For Ge2N2O (Cmc2_1), we search for the share of Ge replaced by Ti that gives a mean nearest-neighbour distance of 1.800 Å, within 0.003 Å, using r2SCAN as implemented in the unnamed plane-wave code. We compute this quantity only at 0, 25, 50, 75 and 100 %.

We start at 100 % and obtain 1.847 Å. Because the first run sits at an extreme setting and its value exceeds the target, every remaining candidate lies on one side. The next run uses 75 % and yields 1.816 Å. Since the step points in the right direction but is too small, the next run is at 50 %. It yields 1.798 Å. This run satisfies the tolerance and completes the search. Between the runs, an interpolation gives exactly 1.800 Å at roughly 52.8 %.

The complete set of runs, in the order we ran them, is as follows.

| share replaced (%) | mean nearest-neighbour distance (Å) |
|---|---|
| 100 | 1.847 |
| 75 | 1.816 |
| 50 | 1.798 |